Setting the mean nearest-neighbour distance of RbKBa6 (P-6m2) through the choice of share of Ba replaced by Sr

Question: at which share of Ba replaced by Sr does the mean nearest-neighbour distance of RbKBa6 (P-6m2) reach 4.3605 Å, within 0.0040 Å? We answer it with calculations using r2SCAN in the unnamed plane-wave code. The available settings are 0, 16.7, 50, 83.3 and 100 %. There are no runs at any other setting.

We start at 50 %. That gives 4.4204 Å. Too high, and one run alone gives no direction. At 0 % the result is 4.5302 Å. A straight line through the last two runs reaches the target at about 77 %. The nearest available setting is 83.3 %, which gives 4.3616 Å. This lies within the tolerance of the target, and the search is done.

Here are all the runs from above, in the order they were done.

| share replaced (%) | mean nearest-neighbour distance (Å) |
|---|---|
| 50 | 4.4204 |
| 0 | 4.5302 |
| 83.3 | 4.3616 |